This search looks among 13 crystals with the fluorite structure for one whose Fermi velocity is 3.33 ×10⁵ m/s within 0.20 ×10⁵ m/s, calculating candidates one by one with LDA in GPAW.

The table below gives the volume per atom of each candidate, taken from earlier calculations.

| candidate | volume per atom (Å³) |
|---|---|
| ScH2 | 8.534 |
| IrO2 | 9.485 |
| TiH2 | 6.823 |
| CoMo2 | 14.819 |
| RhO2 | 9.311 |
| NbH2 | 7.510 |
| CrH2 | 5.373 |
| PtSi2 | 15.727 |
| NiSi2 | 12.809 |
| TaH2 | 7.421 |
| SiPb2 | 27.502 |
| VH2 | 5.898 |
| PdGe2 | 17.394 |

Earlier results for crystals with the fluorite structure show that those with a larger volume per atom mostly have a higher Fermi velocity, and this guided the choice of candidates. Starting with IrO2, the calculated Fermi velocity is 4.56 ×10⁵ m/s. The result is above the target, so CrH2, with a smaller volume per atom of 5.373 Å³, is calculated next and gives 3.35 ×10⁵ m/s. The search thus ends with this crystal as the one that was sought.